Selecting among films that contain tellurium by ionisation energy

Calculations with VASP at the rSCAN level are applied to 14 films that contain tellurium, one at a time, to find a crystal whose ionisation energy is 5.800 eV within 0.040 eV. The structures had been optimised beforehand with PBEsol, a different method from that of the present calculations. The table below lists the band gap of each candidate, taken from earlier calculations.

```
candidate,crystal structure,film,band gap (eV)
Zn2TeS(11-20),P3m1,8.1 Å,2.46
Ge4SnTe3Se2(010),Cm,8.2 Å,0.74
GeSnSb2Te3Se2(010),Cm,11.8 Å,0.69
Sn2PbTe2Se(11-20),P3m1,8.8 Å,0.79
Pb5Te2Se3(100),C2/m,12.7 Å,1.14
Sb4Te3Se3(010),C2/m,4.2 Å,1.61
Mg4TeS3(11-20),P3m1,10.4 Å,2.86
Ge2SnTe2Se(11-20),P3m1,8.4 Å,0.76
InTlTe2(101),I4/mcm,10.8 Å,0.78
HgPb3Te3Se(010),Amm2,6.1 Å,0.68
CdHgTeS(11-20),–,"8 Å, Te at the surface",1.75
Ge5Te3S2(010),Cm,8.0 Å,0.88
SnTe(001),rock salt,6.3 Å,0.65
Hg3Te2Se(100),I-4m2,6.8 Å,0.82
```

Earlier results for films that contain tellurium show that those with a larger band gap mostly have a higher ionisation energy, and this trend guided the choice of candidates. The first candidate is GeSnSb2Te3Se2(010), whose ionisation energy comes out as 4.658 eV. Too low a result leads next to Zn2TeS(11-20), whose band gap of 2.46 eV is larger, and the calculation gives 5.763 eV. At 5.763 eV, Zn2TeS(11-20) meets the target, completing the search in two runs.